A minimum direct gap of 0.38 eV, to within 0.09 eV, is the aim of a search among 10 crystals of three elements. Candidates are calculated one at a time with LDA in GPAW 26.7.0. Relaxation of the structures had been carried out beforehand with rev-vdW-DF2.

The mean atomic mass of each candidate is already known and is listed below.

| candidate | mean atomic mass (u) |
|---|---|
| PtSnS4 (P2/m) | 73.67 |
| Sn2S3O12 (R-3) | 30.92 |
| W4Te3Se5 (Pm) | 126.08 |
| Mo2Te3Se (P-6m2) | 108.95 |
| AlBN2 (Pmma) | 16.45 |
| MgGeO2 (Pnma) | 32.23 |
| MnBiS3 (C2/m) | 72.02 |
| SnPbTe2 (Pmn2_1) | 145.28 |
| GeSn3O4 (P2_1) | 61.59 |
| Pb2Bi2Se5 (P-3m1) | 136.36 |

Earlier results for crystals of three elements indicate that a higher mean atomic mass mostly comes with a smaller minimum direct gap, and the candidates are chosen with this in mind. The search starts with PtSnS4, giving 1.11 eV. Since the target has been exceeded, Mo2Te3Se is chosen for its higher mean atomic mass of 108.95 u, and it gives 0.60 eV. The last two results, joined by a straight line, suggest a mean atomic mass of about 124.17 u. Among those left, W4Te3Se5 (126.08 u) is closest, and it gives 0.91 eV. The result for W4Te3Se5 moved away from the target, against the rule of thumb, so the mean atomic mass is not all that counts. The search is continued. As the value is too high, SnPbTe2 is calculated next, its mean atomic mass being higher at 145.28 u. The result is 0.32 eV. The target value of 0.38 eV is reached with this crystal, after four runs in total.